# Screening crystals that contain hafnium for a target effective hole mass

Using SIESTA with vdW-DF-cx, I determine which of 11 crystals that contain hafnium has an effective hole mass of 1.6 mₑ, to within 0.1 mₑ, by calculating one candidate after another. Known values of the band gap, from earlier calculations, for each candidate:

<table>
<tr><th>candidate</th><th>band gap (eV)</th></tr>
<tr><td>Hf3Se2S4 (P3m1)</td><td>0.51</td></tr>
<tr><td>LiHfAlPd (F-43m)</td><td>0.74</td></tr>
<tr><td>HfNiSi (half-Heusler)</td><td>0.76</td></tr>
<tr><td>HfTi3N4Cl4 (Cmm2)</td><td>0.80</td></tr>
<tr><td>Rb2Hf2Au2PN3 (Fmm2)</td><td>0.87</td></tr>
<tr><td>HfPtSi (half-Heusler)</td><td>1.31</td></tr>
<tr><td>Li2HfWO6 (R3)</td><td>3.03</td></tr>
<tr><td>HfSiO4 (Cmmm)</td><td>1.76</td></tr>
<tr><td>HfGeSn2O8 (Immm)</td><td>0.97</td></tr>
<tr><td>HfBN2Cl (I-4m2)</td><td>2.82</td></tr>
<tr><td>HfPbN2 (P4/nmm)</td><td>0.65</td></tr>
</table>

Among crystals that contain hafnium, a larger band gap has mostly gone with a larger effective hole mass in earlier results. I let this guide my choice.

Run 1: LiHfAlPd, with an effective hole mass of 0.7 mₑ. The value is below the target. I move to HfSiO4, whose band gap is larger (1.76 eV), and obtain 1.6 mₑ. The target of 1.6 mₑ is met by HfSiO4, with 1.6 mₑ. This concludes the search after two runs.